Finding the shear strain between [001] and [110] that gives GeO2 (rutile) a target mean nearest-neighbour distance

We look for the shear strain between [001] and [110] at which GeO2 (rutile) has a mean nearest-neighbour distance of 1.898 Å, within 0.002 Å, and run PBEsol calculations in CP2K to find it. For this question, the data set offers runs at 0, +2.25, +4.5 and +6.75 % and nowhere else.

A first run at 0 % returns 1.903 Å. A value that is too high at the outermost setting leaves only one direction open. The search therefore tries +4.5 % next and obtains 1.887 Å. The last two runs, joined by a straight line, point to about +1.4 %. The closest available setting, +2.25 %, gives 1.895 Å. No setting meets the target. The results at 0 % and +2.25 %, two neighbouring settings, bracket 1.898 Å, but neither lies within the tolerance. The closest is +2.25 %, with 1.895 Å, and a straight line between the two results reaches the target at about +1.4 %.